This search looked for the strain along [0001] under uniaxial stress at which Al4InP5 (R3m) had a mean nearest-neighbour distance of 2.3898 Å, within 0.0020 Å. All runs used PBE in Quantum ESPRESSO 7.5. The available settings were -3, -2, -1 and 0 %, and no runs were made at other values.

We started at 0 %, which gave 2.3945 Å. The value at that point was too high. Since stretching a crystal usually moves its atoms apart, the next run used −2 %, which gave 2.3748 Å. Because the runs at −2 % and 0 % lay on either side of the target, the calculation was repeated at −1 %, between them, giving 2.3843 Å. The target of 2.3898 Å lay between the results for −1 % and 0 %, but neither came within the tolerance. The closest was 0 %, with 2.3945 Å. A straight line between the two results reached the target at about −0.5 %.